### Tuning the band gap of Na2CO3 (C2/m) through the biaxial strain in the (001) plane

At which biaxial strain in the (001) plane does Na2CO3 (C2/m) reach a band gap of 3.823 eV, within 0.005 eV? This is answered with LDA calculations in VASP 6.6.1. Before these calculations, the structures were relaxed with r2SCAN. Only the settings -1.5, 0, +1.5 and +3 % are available for calculation.

A first calculation at 0 % gives 3.858 eV. This is above the target. Since one run gives no direction, a second is made at +3 %. The result is 3.776 eV. The last two runs, joined by a straight line, point to about +1.3 %. The closest available setting, +1.5 %, gives 3.824 eV. This is within the tolerance. The search is complete.